Searching among crystals of space group P1 for a crystal with a chosen band gap

Among 9 crystals of space group P1, one with a band gap of 4.8 eV within 0.1 eV is sought. The calculations use PBEsol in VASP, one candidate at a time. Earlier calculations already provide volume per atom for all candidates, summarised in this table.

| candidate | volume per atom (Å³) |
|---|---|
| GaInAu2S6 | 22.0 |
| Hf3TiSe8 | 21.5 |
| AlGa4InAs3P3 | 22.2 |
| Ge3Se4O2 | 22.5 |
| Al2Ga3InSb3As3 | 26.6 |
| NaLi3B4O8 | 10.4 |
| Zn2Cd3Hg5Te10 | 33.1 |
| Cd4SiGe3As4P4 | 23.2 |
| Ge6TeSe2S3 | 21.7 |

Guiding the choice is a rule from earlier results for crystals of space group P1: as volume per atom rises, band gap mostly falls.

Starting with Ge6TeSe2S3, the calculation gives 0.2 eV. The value lies below the target. A candidate with a smaller volume per atom is needed. NaLi3B4O8, at 10.4 Å³, gives 4.8 eV. This crystal is the one that was looked for, and the search ends here.